This entry tracks a search for the biaxial strain in the (110) plane that brings the mean nearest-neighbour distance of AgGaS2 (I-42d) to 2.3745 Å, within 0.0020 Å, using PET-OMat-S calculations in UPET. Calculations are available only at the following settings: -1.6, -0.8, 0, +0.8 and +1.6 %.

At 0 %, the starting point, the result is 2.3785 Å. The value so far is too high. Since stretching a crystal usually moves its atoms apart, the next setting to try is -1.6 %, which gives 2.3607 Å. The results at -1.6 % and 0 % fall on either side of the target. A run at -0.8 %, in between, gives 2.3696 Å. Neither -0.8 % nor 0 % gives a result within the tolerance, although these two neighbours enclose the target of 2.3745 Å. A straight line between their results reaches the target near -0.36 %. The best available setting is 0 %, which gives 2.3785 Å.